**Share of Se replaced by S as a means of setting the density of CdSe (zinc blende)**

For CdSe (zinc blende), we seek the share of Se replaced by S that brings the density to 5.429 g/cm³, allowing a deviation of 0.040 g/cm³. The values come from VASP calculations with PBEsol. Calculations are available at 0, 25, 50, 75 and 100 % and at no other settings.

The first run, at 75 %, gives 5.060 g/cm³. Too low as it stands, the result leaves open which direction to take, so a second calculation follows at 50 %. It yields 5.266 g/cm³. According to a straight line through the two most recent results, the target lies at about 30 %. Since the nearest setting available is 25 %, the next run is made there and gives 5.455 g/cm³. This lies within the tolerance of the target, and the search ends after three runs.